### Search over thickness of a film with (10-10) faces for the target minimum direct gap of CdS (wurtzite)

This search looks for the thickness of a film with (10-10) faces at which the minimum direct gap of CdS (wurtzite) comes to 1.967 eV, within 0.030 eV, using PBE+D3(BJ) in VASP. All calculations use structures relaxed beforehand with PBE. Only the settings 3.6, 7.3, 10.9 and 14.6 Å are available for runs.

The search begins at 10.9 Å, with a result of 1.453 eV. The value lies below the target. A single run gives no direction, so we try 14.6 Å next and obtain 1.357 eV. The last step went the wrong way, so the next run moves to the other side, to 7.3 Å. It gives 1.618 eV. The direction is right, the step too small. A run further on, at 3.6 Å, yields 1.973 eV. That is within the tolerance, which ends the search after four runs.